Among 11 crystals of space group Cmmm, I looked for one with a Fermi velocity of 3.9 ×10⁵ m/s (within 0.1 ×10⁵ m/s), calculating the candidates one after another with PBE in SIESTA. Each candidate comes with a known mean atomic mass, listed here.

```
candidate  mean atomic mass (u)
TiW                      115.85
TaW                      182.39
Co2PtRh                  103.96
HfSi                     103.29
Ti2AlCu                   46.57
W3Mo                     161.87
Ni3Ag                     70.99
TaV                      115.95
TaAl                     103.97
Fe2CoNi                   57.33
NbRu                      96.99
```

Earlier results for crystals of space group Cmmm show that those with a higher mean atomic mass mostly have a higher Fermi velocity, which helps guide the choice of the next candidate.

1. The search begins with Ni3Ag, for which the Fermi velocity is 2.1 ×10⁵ m/s.
2. The result is too low, so a crystal whose mean atomic mass is higher comes next. That is TiW (115.85 u), which gives 3.9 ×10⁵ m/s.

This crystal fits the requirement, so no further candidates need to be checked.